**Screening crystals that contain tin for a target minimum direct gap**

I have 10 crystals that contain tin to choose from, and I want one with a minimum direct gap of 2.459 eV within 0.200 eV. I compute the minimum direct gap for one candidate at a time, with PBE0 in VASP. The crystal structures used here had already been relaxed with PBE before I ran these calculations. For every candidate I already have the mean atomic mass, given in this table.

| candidate | structure | mean atomic mass (u) |
|---|---|---|
| Zn5SnS6 | P3m1 | 53 |
| Si3SnO8 | P-4 | 28 |
| Cs2SnPbBr6 | P4/mmm | 107 |
| BaSrZrSnO6 | F-43m | 53 |
| SrCaSn2O6 | P4/mmm | 46 |
| SnSiO4 | Cmmm | 35 |
| Ba3Ti2SnO9 | P4/mmm | 51 |
| Ti2SnPb3O9 | Pm | 65 |
| Sr2TiSnO6 | Fm-3m | 44 |
| CdSn2O5 | Cmcm | 54 |

I used a trend from earlier results for crystals that contain tin. Those with a higher mean atomic mass mostly have a smaller minimum direct gap.

1. The first candidate is Sr2TiSnO6, with a minimum direct gap of 5.458 eV.
2. Above target, so the next candidate is Cs2SnPbBr6, with a higher mean atomic mass of 107 u. It gives 2.463 eV.

This crystal meets the target of 2.459 eV, and I stopped the search here.